At which strain along [0001] under uniaxial stress does AlFeBi2O6 (R3) have a mean nearest-neighbour distance of 2.0037 Å, to within 0.0006 Å? Calculations with PBEsol in GPAW are used to answer this. We can run the calculations at -3, -1.5, 0, +1.5 and +3 %, and at no other settings.

A first run at +1.5 % comes out at 1.9980 Å.

The result lies below the target. To find out which way to move, a second run is made at +3 %, giving 1.9954 Å.

Using a straight line through the two latest results gives about -1.8 %, and the run at -1.5 %, the nearest setting, gives 2.0034 Å.

That is close enough to 2.0037 Å, and the search stops after three runs.